### The volume per atom of SiC7 (P-43m) as a function of biaxial strain in the (001) plane

At what biaxial strain in the (001) plane is the volume per atom of SiC7 (P-43m) equal to 7.115 Å³, within 0.010 Å³? We settle this with PBE calculations in SIESTA 5.4.2. In this set of calculations, runs are possible at 0, +0.8, +1.6 and +2.4 % and nowhere in between.

The first run, at 0 %, gives 7.030 Å³. We are too low at the moment. Recall that stretching a crystal usually gives it more volume. Following that, we try +0.8 % next, which gives 7.121 Å³. That is within the tolerance, so the search ends here after two runs.